**A search among crystals of two elements for a crystal with a given density**

This search looks among 16 crystals of two elements for one whose density is 6.29 g/cm³ within 0.30 g/cm³, calculating candidates one by one with MACE-MPA-0 in MACE. The candidates and their known mean atomic mass are listed below.

| candidate | structure | mean atomic mass (u) |
|---|---|---|
| RhPb | R-3m | 155.1 |
| MnSi | P6_3/mmc | 41.5 |
| PbO | rock salt | 111.6 |
| Cu3Sb | Pmmn | 78.1 |
| PdS | P4_2/m | 69.2 |
| LiPd | CsCl type | 56.7 |
| LiHg | CsCl type | 103.8 |
| MnPt3 | Cu3Au type | 160.0 |
| MgIn | CsCl type | 69.6 |
| ZrCd | P4/nmm | 101.8 |
| Li3In2 | R-3m | 50.1 |
| GePb | wurtzite | 139.9 |
| V3Cr5 | P4/mmm | 51.6 |
| Zr3C | P6_322 | 71.4 |
| TiSn | P6_3/mmc | 83.3 |
| ErP2 | P6/mmm | 76.4 |

Since earlier results for crystals of two elements show a higher mean atomic mass mostly accompanying a higher density, the search among them relied on this tendency. Starting with MnSi, the calculated density is 4.12 g/cm³. The value falls short of the target, so the next candidate has a higher mean atomic mass. This is PdS, with 69.2 u, and it gives 6.39 g/cm³. This crystal therefore meets the target of 6.29 g/cm³, which completes the search after two runs.